Goal: find the strain along [100] under uniaxial stress at which the minimum direct gap of Mg2Zn2Si4P3N5 (P1) reaches 1.88 eV, within 0.01 eV. Calculations with PBE in VASP are used to answer this. Only -2, -1, 0, +1 and +2 % are available as settings for the runs.

Starting point 0 % yields 1.92 eV. Above target so far. To find out which way to go, the next run is at -2 % and gives 1.84 eV.

The target should fall at about -1.0 %, going by a straight line through the last two runs. -1 % is the nearest available choice and gives 1.88 eV. This meets the tolerance. Search finished.